The aim is to find the share of Sr replaced by Ba at which the formation energy of NaSrP (P-62m) reaches -0.9817 eV/atom, within 0.0001 eV/atom. Calculations with r2SCAN+SOC in the unnamed code are used to answer this. Runs can be performed at 0, 33.3, 66.7 and 100 %, and at no settings in between.

We start at 33.3 %, where the calculation yields -0.9842 eV/atom. The result falls short of the target, and one run is not enough to tell which way to go. At 66.7 %, the second run yields -0.9817 eV/atom. This is within the tolerance of the target, so the search ends here.